### Searching crystals of three elements for a target maximum zone-centre phonon frequency without LO shift

Search among 15 crystals of three elements for one with a maximum zone-centre phonon frequency without LO shift of 154.72 cm⁻¹, with a tolerance of 10.00 cm⁻¹. The maximum zone-centre phonon frequency without LO shift of each candidate is calculated in turn, with PET-OMat-S in UPET. Previous calculations give these mean nearest-neighbour distances for the candidates.

| candidate | structure | mean nearest-neighbour distance (Å) |
|---|---|---|
| TiAl2Pt3 | P-3m1 | 2.62 |
| Al2NiCu | Heusler | 2.53 |
| Ti2BrN | P-6m2 | 2.32 |
| Ga5As4N | Imm2 | 2.29 |
| Co2NiRu | P-6m2 | 2.50 |
| CoNi2Pt2 | Imm2 | 2.48 |
| ZrHf3N4 | I4/mmm | 2.26 |
| K5Cd2As3 | I4/mmm | 3.22 |
| Nb3Al7Pt2 | Fmmm | 2.76 |
| NiPdGe2 | Pmn2_1 | 2.44 |
| TaAgIr2 | Heusler | 2.75 |
| Li6CS | P-6m2 | 2.16 |
| ScGaAu | P6_3mc | 2.71 |
| VFeSb | half-Heusler | 2.51 |
| Al2Cu5Rh | R-3m | 2.49 |

Within crystals of three elements, earlier results mostly pair a larger mean nearest-neighbour distance with a lower maximum zone-centre phonon frequency without LO shift. The selection follows this.

For TaAgIr2, the first candidate, the calculated maximum zone-centre phonon frequency without LO shift is 186.92 cm⁻¹. The result lies above the target, so the search moves to a larger mean nearest-neighbour distance. Nb3Al7Pt2, at 2.76 Å, gives 359.57 cm⁻¹. The result for Nb3Al7Pt2 moved away from the target, against the rule of thumb, so mean nearest-neighbour distance is not all that counts. The search goes on. With the value too high, K5Cd2As3 comes next for its larger mean nearest-neighbour distance of 3.22 Å, and it gives 155.23 cm⁻¹. That matches the target within tolerance, and the search ends with this crystal.